At what biaxial strain in the (001) plane does SrSiO3 (cubic perovskite) reach a band gap of 2.914 eV, within 0.008 eV? I addressed this with a series of PBEsol calculations in SIESTA. The structures used here had been relaxed with HSE06 in advance. Calculations can be carried out only at the following settings: -1.5, -1, -0.5 and 0 %.

The initial calculation at 0 % resulted in 2.856 eV. My first run, at an end of the range of settings, fell short of the target. With every remaining setting on one side of it, I continued with -1 % and obtained 2.962 eV.

The last two runs, joined by a straight line, point to about -0.55 %. At -0.5 %, the closest available setting, I obtained 2.909 eV. With this value inside the tolerance, I stopped the search after three runs in total.